For 16 crystals that contain germanium, the question is which one has a minimum direct gap of 5.6 eV within 0.1 eV. Runs use HSE06 with the unnamed code, one crystal at a time. All crystal structures are those relaxed with PBE before the present runs.

For every candidate the mean atomic mass is available beforehand:

| candidate | structure | mean atomic mass (u) |
|---|---|---|
| Si6GeSn | P-42m | 45 |
| Si3GeO8 | Pmm2 | 24 |
| Mg2ZnGeO4 | Amm2 | 31 |
| HfGe3O8 | Immm | 44 |
| Si7Ge5 | P3m1 | 47 |
| Si4GeC5 | R3m | 25 |
| Ge3Sn3N8 | Cc | 49 |
| SiGe3 | P-4m2 | 61 |
| Ag2GeS3 | Cc | 64 |
| SiGe | R-3m | 50 |
| GeSnO2 | Imma | 56 |
| MoGeH2O6 | R-3 | 27 |
| SiGe2Pb3C6 | P31m | 72 |
| Mg3CdGe4O8 | Pm | 38 |
| SiGe2PbO8 | Pmmm | 42 |
| HfGeO4 | I4_1md | 53 |

Among crystals that contain germanium, a higher mean atomic mass has mostly gone with a smaller minimum direct gap in earlier results. The choice of the next candidate relies on this, within crystals that contain germanium only. A first calculation for SiGe2Pb3C6 yields 1.1 eV. Below target, so a lower mean atomic mass is needed. Si4GeC5, at 25 u, gives 4.3 eV. This is too low, so a crystal with a lower mean atomic mass is next: Si3GeO8, with 24 u. It gives 5.6 eV. The search stops here, since this crystal meets the target. Total: three runs.